I looked for the share of Mo replaced by V at which Mo (bcc) has a lattice parameter a of 3.00 Å, within 0.01 Å. The runs used PBEsol in Quantum ESPRESSO. Keep in mind that the settings are limited to 0, 25, 50, 75 and 100 %.

I began with a run at 100 %. It came out at 2.96 Å.

The value from the first run was too low, and that run already used an extreme setting. So the search can only go one way. 75 % comes next and gives 3.00 Å.

This lies within the tolerance of the target. The search took two runs.